Finding the strain along [0001] under uniaxial stress at which ZrCdSeC (P3m1) reaches a target transverse strain

This section determines which strain along [0001] under uniaxial stress brings the transverse strain of ZrCdSeC (P3m1) to −0.156 % within 0.040 %, using r2SCAN in the unnamed code. Calculations are available only at -2, -1, +1 and +2 %.

The search starts at −2 %, where the result is 0.447 %.

So far the value is too high. It is known that a crystal that is stretched in one direction usually shrinks across it. The next run accordingly used +1 % and obtained −0.151 %. This meets the target −0.156 % within the tolerance, and no further run is needed.